### The formation energy of crystals of space group Fm-3m: a search for a target value

Here we search among crystals. There are 15 crystals of space group Fm-3m to choose from. We want a formation energy of -3.51 eV/atom (within 0.10 eV/atom). Each calculation uses VASP with PBEsol and covers one candidate. The mean atomic mass needs no new calculation. Here are the known values for all candidates.

```
candidate  mean atomic mass (u)
Ca2MgOsO6                  39.1
Ba2SrSO6                   49.0
Sr2VAlO6                   34.9
Ta3W                      181.7
K2CrF6                     27.1
Cs2NaAlH6                  32.2
BiF3                       66.5
Sr2YVO6                    41.1
K2LiMnF6                   25.4
Co3Pd                      70.8
K2AuSbCl6                  61.0
Cs2AlAgH6                  40.7
KNa2CrF6                   25.1
Ba2LaNbO6                  60.2
CaSiF6                     22.8
```

For crystals of space group Fm-3m, past results show a trend. When the mean atomic mass is higher, the formation energy is mostly higher as well. We let this guide the search. Our first calculation is for K2AuSbCl6. It gives -1.13 eV/atom. Too high, so the next pick has a lower mean atomic mass. That is CaSiF6, at 22.8 u, and it comes out at -3.53 eV/atom. This crystal is the one we were looking for.